Biaxial strain in its plane and the mean nearest-neighbour distance of SnSeS (single layer)

This section asks one question. What biaxial strain in its plane gives SnSeS (single layer) a mean nearest-neighbour distance of 2.66 Å, within 0.01 Å? Runs with SCAN in VASP settle it. The calculations can be done at 0, +1.2, +2.4 and +4.8 % only.

The first run, at 0 %, gives 2.63 Å.

A value that is too low calls for a change of setting. Since stretching a crystal usually moves its atoms apart, the change went toward +2.4 %. This gave 2.66 Å.

The result lies within the tolerance. No further runs are needed.